The strain along [0001] under uniaxial stress is sought at which AlCuO2 (P6_3/mmc) has a minimum direct gap of 2.456 eV, with a tolerance of 0.005 eV. Calculations with PBEsol in Quantum ESPRESSO 7.5 decide the question. The set of permitted settings is restricted to -4.5, -3, -1.5 and 0 %.

At −4.5 % the calculation yields 2.544 eV. With −1.5 %, the next run gives 2.473 eV. This setting was chosen because the first run, made at the outermost available setting, gave a value above the target, which leaves settings on one side only. The previous step did not go far enough, so the setting is moved on in the same direction, to 0 %. This gives 2.453 eV. With this result the target of 2.456 eV is reached within the tolerance, and the search stops.